## Finding the strain along [0001] under uniaxial stress that gives Cd4TeSe3 (P3m1) a target minimum direct gap

At which strain along [0001] under uniaxial stress does the minimum direct gap of Cd4TeSe3 (P3m1) come to 0.442 eV, within 0.010 eV? To answer this, r2SCAN+SOC calculations are run in the unnamed plane-wave code at several settings. The crystal structures used here were relaxed beforehand with r2SCAN. No run can be made at settings other than -3, -1.5, 0 and +1.5 %.

The first run, at 0 %, gives 0.306 eV. That is lower than needed. To find out which way to go, a second run is made at +1.5 %, with the result 0.225 eV.

From the last two runs, a linear estimate puts the target at about −2.5 %. The run is made at −3 %, the nearest available setting, and gives 0.448 eV. The search is complete after three runs, because this value is within the tolerance.